### Which crystal to pick among crystals that contain oxygen for a target effective electron mass

Among 8 crystals that contain oxygen, the task is to find one with an effective electron mass of 0.54 mₑ, within 0.01 mₑ. Candidates were run with r2SCAN+D4 in VASP, one by one. Be aware that the structures were not relaxed with the same method. The relaxation was done earlier with HSE06. The table lists the band gap of the candidates, as obtained in earlier calculations.

```
candidate,band gap (eV)
InAgO2 (R-3m),0.720
SrZnO2 (R-3m),2.720
GaInAg2O4 (P2/m),0.777
GaAgO2 (R-3m),1.077
GaInAg2O4 (P2/c),0.834
In2O3 (R-3c),1.825
Sr4Cu4Se2SOF4 (I4mm),1.081
CaZnO2 (R-3m),2.710
```

Earlier data on crystals that contain oxygen point the way here. Those with a larger band gap mostly show a larger effective electron mass. Starting with InAgO2, the calculated effective electron mass is 0.32 mₑ. Too low, so we looked for a larger band gap. The choice is In2O3, whose band gap is 1.825 eV, and the result is 0.19 mₑ. With In2O3 the value went the wrong way, contrary to the rule of thumb. Clearly the band gap does not decide everything, and the search goes on. Since the value is too low, the next candidate should have a larger band gap. That is SrZnO2, at 2.720 eV, and it yields 0.54 mₑ. This crystal meets the target of 0.54 mₑ and is the one we wanted. The search took three runs.